**Finding a target lattice parameter a among crystals of space group P4_2nm that contain fluorine**

Goal: among 12 crystals of space group P4_2nm that contain fluorine, one with a lattice parameter a of 4.71 Å, within 0.02 Å. I run PBE+U in VASP 6.6.1 on the candidates one after the other. Candidates with their mean atomic mass, known in advance:

\begin{tabular}{lr}
\hline
candidate & mean atomic mass (u) \\
\hline
ZnCrAgF6 & 38 \\
LiCo2F6 & 27 \\
VTlCdF6 & 54 \\
MnCuAgF6 & 38 \\
MgCrHgF6 & 43 \\
TlCoRhF6 & 53 \\
AlFeAgF6 & 34 \\
MnAgRhF6 & 42 \\
MnNiCuF6 & 32 \\
LiVNiF6 & 26 \\
LiCrCuF6 & 26 \\
LiNiRhF6 & 31 \\
\hline
\end{tabular}

I go by a trend among crystals of space group P4_2nm that contain fluorine: a higher mean atomic mass usually comes with a larger lattice parameter a. The first candidate is MnCuAgF6, and its lattice parameter a comes out as 4.93 Å. The result is above the target, so I picked LiNiRhF6, with a lower mean atomic mass of 31 u. Result: 4.71 Å. This is within tolerance, so the search ends here after two runs.